**Finding the biaxial strain in its plane that gives SnS2 (single layer) a wanted ionisation energy**

The question here concerns SnS2 (single layer): what biaxial strain in its plane brings its ionisation energy to 7.02 eV, give or take 0.02 eV? Calculations with LDA, carried out in CP2K, provide the answer. A run is possible at each of -2.4, -1.2, 0, +1.2 and +2.4 %, and these are the only settings we can use.

The first run, at −1.2 %, gives 6.81 eV. The result is too low, but a single run leaves the direction open. A second calculation at 0 % gives 6.91 eV. Drawing a straight line through the two latest results, we expect the target near +1.3 %. We therefore run at +1.2 %, the closest setting available, and obtain 7.01 eV. This meets the target of 7.02 eV within the tolerance, and so the search is finished.